Among 12 crystals of space group Im-3m, one with a maximum zone-centre phonon frequency without LO shift of 216 cm⁻¹, within 30 cm⁻¹, was sought. The maximum zone-centre phonon frequency without LO shift was calculated for one candidate at a time with MACE at the MACE-MPA-0 level.

The table below gives the previously known mean atomic mass of each candidate.

| candidate | mean atomic mass (u) |
|---|---|
| Fe5Pt3 | 108 |
| Ti3AlRh4 | 73 |
| Re3MoO12 | 53 |
| TaW7 | 183 |
| TaAu7 | 195 |
| Ca3Cu8 | 57 |
| Ta7W | 181 |
| Hf4Ni7Ge6 | 92 |
| MoTe3O12 | 42 |
| Cs4GePb3Br12 | 109 |
| Ca3Au8 | 154 |
| Al7Pd3 | 51 |

Earlier results for crystals of space group Im-3m show that those with a higher mean atomic mass mostly have a lower maximum zone-centre phonon frequency without LO shift. This is used to guide the choice of candidates.

Re3MoO12 was calculated first, yielding a maximum zone-centre phonon frequency without LO shift of 849 cm⁻¹. Since the last result was too high, a candidate with a higher mean atomic mass was taken. For TaW7 (183 u), 205 cm⁻¹ was obtained. This crystal meets the tolerance and is recorded as the result of the search, which required two runs.